This section looks for a crystal among 12 crystals that contain gallium whose band gap is 1.94 eV, within 0.08 eV. Candidates are calculated one after another with rSCAN in GPAW. These calculations start from structures that had already been relaxed with PBEsol. The mean atomic mass is already known for every candidate and is listed below.

```
candidate               mean atomic mass (u)
Al3Ga2 (Immm)                          44.08
Ga4Sb2AsP (Pm)                         78.54
GaInAsP (P3m1)                         72.61
Al2GaP3 (Cc)                           36.10
Al2Ga3InAs2N4 (P1)                     48.65
ScGa2In3Cu6O12 (P-31m)                 45.92
GaIn2SbAs2 (Cm)                        95.16
Al2GaP3 (Imm2)                         36.10
Sr2TaGaO6 (Fm-3m)                      52.19
Ga2InAs3 (C222)                        79.84
Ga4As2PN (I-4)                         59.21
AlGa2Sb3 (P3m1)                        88.62
```

The choice of candidates follows a pattern seen in earlier results for crystals that contain gallium: a higher mean atomic mass mostly comes with a smaller band gap.

The search begins with GaInAsP, which gives 0.53 eV. The result falls short of the target. Moving to a lower mean atomic mass, the next candidate is ScGa2In3Cu6O12 (45.92 u), which gives 0.94 eV. That is too low, so a crystal with a lower mean atomic mass comes next: Al2GaP3 (Cc), with 36.10 u. It gives 1.92 eV. With this result, the search has found its crystal.